### Worked exercise: screening crystals of four elements for a given mean nearest-neighbour distance

The exercise asked which of 9 crystals of four elements had a mean nearest-neighbour distance of 2.31 Å, within 0.02 Å. The mean nearest-neighbour distance was calculated with PET-MAD-S 1.6 in UPET 0.3.1, one candidate at a time.

The known mean atomic mass of each candidate is given below.

```
candidate,structure,mean atomic mass (u)
Al5SbAs2P2,P1,46.85
SrCaAsBr,P4/mmm,70.63
ZrTiPd2Sn2,P-4m2,98.23
Sc4GaInN6,Cmmm,37.37
Sc3GaIn2N6,Cm,43.19
Zn2Hg3PbS6,P3m1,94.34
Nb5MoP3C3,P3m1,57.45
VGaSb4S10,Cm,58.02
YSc2In2N5,R-3m,47.85
```

Earlier data on crystals of four elements showed a higher mean atomic mass mostly paired with a larger mean nearest-neighbour distance. The next candidate was chosen with this in mind.

The first candidate was Sc3GaIn2N6, whose mean nearest-neighbour distance came out as 2.06 Å. Since the value was below the target, the search moved to a higher mean atomic mass with VGaSb4S10, at 58.02 u, which gave 2.36 Å. Drawing a straight line through the last two results, we estimated that the target lay at a mean atomic mass of about 55.55 u. The closest remaining candidate was Nb5MoP3C3 (57.45 u), which gave 2.31 Å. This crystal fell within the tolerance, so the search was complete after three runs.